# Tuning the volume per atom of Cd2Co3Ni3N2 (Pmmm) through the strain along [100] under uniaxial stress

This search looks for the strain along [100] under uniaxial stress at which the volume per atom of Cd2Co3Ni3N2 (Pmmm) equals 10.92 Å³, with a tolerance of 0.01 Å³. The calculations are done with PBEsol in the unnamed code. The accessible settings are limited to 0, +1.5, +3 and +4.5 %.

Starting at 0 %, the calculation returns 10.89 Å³. The current result is too low, and stretching a crystal usually gives it more volume. This points to +3 % as the next setting. The run there gives 11.03 Å³. The results at 0 % and +3 % bracket the target, so the next run is at +1.5 %, between them. It yields 10.96 Å³. No setting meets the tolerance. The target of 10.92 Å³ lies between the results for 0 % and +1.5 %, which are neighbouring settings, but neither result is close enough. The closer is 0 %, with 10.89 Å³. A straight line between the two results reaches the target at about +0.6 %.